The question is at which share of S replaced by Te the volume per atom of AgCSN (R3m) reaches 25.598 Å³, within 0.300 Å³. This can be answered with calculations using HSE06 in the unnamed plane-wave code. Runs can be set up at 0, 33.3, 66.7 and 100 %, but not at any setting other than these.

At 0 % the result is 23.645 Å³. At an end of the range, the first value was too low. There is nothing further out to try, so the search steps inward to 66.7 %, where the value is 27.862 Å³. Fitting a straight line to the last two runs gives roughly 31 %. Taking the nearest available setting, 33.3 %, the result is 25.668 Å³. That counts as a match for the target, and the search is finished after three runs.